Finding the biaxial strain in the (001) plane at which GeC (zinc blende) reaches a target density

For GeC (zinc blende), the question was which biaxial strain in the (001) plane would bring the density to 5.86 g/cm³, within 0.01 g/cm³. Runs with LDA in SIESTA were made to settle it. The available settings were 0, +1, +2 and +3 %, and no calculations were made between or beyond them.

Starting at 0 %, we found 5.93 g/cm³.
Given a value that was too high, and given that stretching a crystal usually lowers its density, the search moved to +1 %. The calculation returned 5.86 g/cm³.
The value was within the tolerance of the target, which ended the search.